The aim was a density of 6.451 g/cm³ for CdTe (P3_121), to within 0.010 g/cm³, by adjusting the biaxial strain in the (0001) plane. The calculations used PBE+D3(BJ) in CP2K. Please keep in mind that only -1.5, -0.75, 0, +0.75 and +1.5 % can be computed. Intermediate settings are not accessible.

At +0.75 %, the calculation gives 6.514 g/cm³.

At this point the result is too high. It is known that stretching a crystal usually lowers its density, so the search moves to +1.5 %. This gives 6.452 g/cm³.

This agrees with 6.451 g/cm³ within the tolerance, so no further runs are needed.